## The biaxial strain in the (0001) plane at which MoSeS (P-6m2) reaches a given band gap

This part of the data set asks at which biaxial strain in the (0001) plane the band gap of MoSeS (P-6m2) reaches 0.812 eV, within 0.007 eV. The answer comes from calculations with PW91 in ABINIT. The geometries were not relaxed with the method used for the values here, but with PBE+D3(BJ). Within this data set, results can only be looked up at -2.4, -1.6, -0.8 and 0 %.

The first setting tried is −0.8 %, and the result is 0.764 eV.
The value is below the target, and a single run does not show the direction to take. A second run at −1.6 % gives 0.789 eV.
From a straight line through the last two points, the target lies at about −2.34 %. The run at −2.4 %, which is closest to that, gives 0.814 eV.
This is within the tolerance, and the search ends after three runs.

The runs described above are summarised in the table below, in the order in which they were performed.

| strain (%) | band gap (eV) |
|---|---|
| −0.8 | 0.764 |
| −1.6 | 0.789 |
| −2.4 | 0.814 |